# Screening of germanium-doped crystals by substitution energy

Target: substitution energy of 1.21 eV, within 0.10 eV, among 11 germanium-doped crystals. Method r2SCAN, program GPAW, one candidate per run. Earlier calculations give the change in volume per atom of all candidates. They are collected in the following table.

```
candidate,crystal structure,defect,change in volume (%)
CaAlSi,P-6m2,"Ge-doped, cell of 24 atoms",0.3
Al2SbAs,R3m,"Ge-doped, cell of 28 atoms",-1.7
Al2PN,P3m1,"Ge-doped, cell of 36 atoms",0.3
In4PN3,P-43m,"Ge-doped, cell of 32 atoms",0.9
Ga2InBi2Sb,P3m1,"Ge-doped, cell of 24 atoms",1.0
Ga2Te5,I4/m,"Ge-doped, cell of 28 atoms",0.0
HfC,rock salt,"Ge-doped, cell of 32 atoms",3.3
Li2GaAu,F-43m,"Ge-doped, cell of 32 atoms",0.0
Na3P,P6_3/mmc,"Ge-doped, cell of 24 atoms",3.0
Ti3Al,P6_3/mmc,"Ge-doped, cell of 24 atoms",-0.7
CaAl2,cubic Laves,"Ge-doped, cell of 24 atoms",-0.5
```

The selection was guided by earlier results for germanium-doped crystals, according to which those with a larger change in volume per atom mostly have a higher substitution energy. Ge-doped CaAlSi is calculated first: -0.20 eV. Below target, hence a candidate with a larger change in volume per atom: Ge-doped Ga2InBi2Sb (change in volume per atom 1.0 %) gives 0.85 eV. Since the result is too low, Ge-doped Na3P follows, its change in volume per atom being larger at 3.0 %. It gives 2.07 eV. End of search, target 1.21 eV. The change in volume per atom of the wanted crystal is placed between 1.0 % and 3.0 % by the results so far and by the guiding rule. None of the remaining candidates has a change in volume per atom in this interval. Of the crystals computed, Ge-doped Ga2InBi2Sb came closest, with 0.85 eV.